Among 10 crystals that contain germanium, one with a longitudinal speed of sound of 6.13 km/s, within 0.10 km/s, was sought by calculating candidates in sequence with MACE and MACE-MPA-0.

For each candidate, the volume per atom was already available from earlier calculations. These values are as follows.

| candidate | volume per atom (Å³) |
|---|---|
| Ge4TeS3 (Pm-3m) | 22.063 |
| CoPt5Si2Ge (Pm) | 14.543 |
| Ti2GeSnO8 (Cmm2) | 10.890 |
| Ge3Sn5 (P-43m) | 30.427 |
| SiGe7Sn2 (R3m) | 25.269 |
| Ti3Ni3SiGe2 (P-6) | 13.768 |
| MgCdGeSnO6 (R3) | 11.322 |
| Si7Ge5 (Cm) | 21.507 |
| TiPtSiGe (Pmn2_1) | 16.220 |
| AgGeBO4 (I-4) | 12.462 |

In earlier results for crystals that contain germanium, those with a larger volume per atom mostly had a lower longitudinal speed of sound. I relied on this when choosing the next candidate.

A first calculation for Ti2GeSnO8 gave 7.82 km/s. To bring the value down, I chose Si7Ge5, whose volume per atom is larger at 21.507 Å³. Its result was 6.19 km/s. This crystal is the one that was sought, and the search ended after two runs.